### Control of minimum direct gap in BaSrHf2O6 (P4/mmm) by shear strain between [001] and [110]

Problem: determine the shear strain between [001] and [110] that gives BaSrHf2O6 (P4/mmm) a minimum direct gap of 5.41 eV ± 0.02 eV. Method: HSE06@PBE, as run in GPAW 26.7.0. Before these calculations, the structures had been relaxed with a different method, r2SCAN. The setting can take only the values 0, +2.25, +4.5 and +6.75 %, and each run uses one of these.

The first run, at 0 %, gives 5.71 eV.

An extreme setting was used first, and the value it produced is above the target. Because no setting lies further out, the search proceeds inward to +4.5 %, which gives 5.42 eV. The result lies within the tolerance of the target value, and the search stops after two runs.